Identification of a crystal with a specified mean nearest-neighbour distance among crystals that contain phosphorus

This search concerns 13 crystals that contain phosphorus, of which one with a mean nearest-neighbour distance within 0.03 Å of 2.38 Å is to be found. Each candidate is evaluated separately in CP2K with PBE+D4. The mean atomic mass of each candidate is already known and is listed below.

| candidate | mean atomic mass (u) |
|---|---|
| GaInSbP (Pm) | 84.3 |
| Ga7SbAs7P (Cm) | 72.8 |
| Al3Ga3PN5 (Cm) | 32.6 |
| Al3GaSb2AsP (Pm) | 62.5 |
| P3N5 (Imm2) | 20.4 |
| Ga2PN (P-4m2) | 46.1 |
| InBPN (P3m1) | 42.7 |
| Al3AsP2 (Imm2) | 36.3 |
| AlGa3As2P2 (Cm) | 56.0 |
| GaBP2 (R3m) | 35.6 |
| InP (rock salt) | 72.9 |
| Al2In2SbAs2P (Pmm2) | 73.3 |
| Ga3PN2 (Amm2) | 44.7 |

For crystals that contain phosphorus, earlier results indicate that the mean nearest-neighbour distance is mostly larger where the mean atomic mass is higher. The candidates are chosen on this basis. Starting with P3N5, a value of 1.67 Å was obtained. Being below the target, the result points to a higher mean atomic mass. For Al3GaSb2AsP (mean atomic mass 62.5 u), the calculation gave 2.47 Å. A linear estimate from the last two points places the target near a mean atomic mass of 57.8 u. The closest remaining candidate is AlGa3As2P2, at 56.0 u, which yielded 2.39 Å. The result lies within the tolerance, and the crystal is taken as the one that was looked for.